Calculations with PBE in VASP were used to establish the strain along [010] under uniaxial stress at which Hf2VC3 (C2/m) attained a transverse strain of -0.30 %, with a tolerance of 0.04 %. The grid of settings comprised -2, -1, +1 and +2 % only.

The first run, at +2 %, gave -0.41 %.

The run so far had given a value that was too low. The next setting, +1 %, was taken on the side indicated because a crystal that is stretched in one direction usually shrinks across it. It yielded -0.21 %. The search ended without a suitable setting. The results for the neighbouring settings +1 % and +2 % bracketed the target of -0.30 %, yet both lay outside the tolerance. Of the two, +1 % came closest, giving -0.21 %, and a straight line between them reached the target at roughly +1.4 %.